Here's the question. At what thickness of a film with (001) faces does the surface energy of TiCoSi (Pnma) reach 2.324 J/m², within 0.010 J/m²? We answer it with PET-OMat-S calculations in UPET 0.3.1. We can't pick any setting we like. We can run at 3.4, 6.9, 10.3 and 13.8 Å, and only there.

We start at 6.9 Å. That gives 2.508 J/m².

We're above the target. Which way to move? One run can't say. So we try 13.8 Å, and get 2.521 J/m².

Wrong direction. We turn around and try 3.4 Å. Result: 2.325 J/m².

Close enough to 2.324 J/m². We can stop.